# Setting the elastic constant C33 of ScAl2N3 (P3m1) by means of the strain along [0001] under uniaxial stress

At what strain along [0001] under uniaxial stress does the elastic constant C33 of ScAl2N3 (P3m1) come to 362.0 GPa, within 1.0 GPa? Calculations with PBEsol in Quantum ESPRESSO 7.5 provide the answer. I could run the calculations only at the following settings: 0, +1, +2 and +3 %.

My first calculation was made at 0 % and gave 372.3 GPa.
Since the first result, taken at the outermost setting, was too high, only one direction was left to explore. The next run used +2 % and returned 362.3 GPa.
With this value inside the tolerance, I ended the search, having made two runs.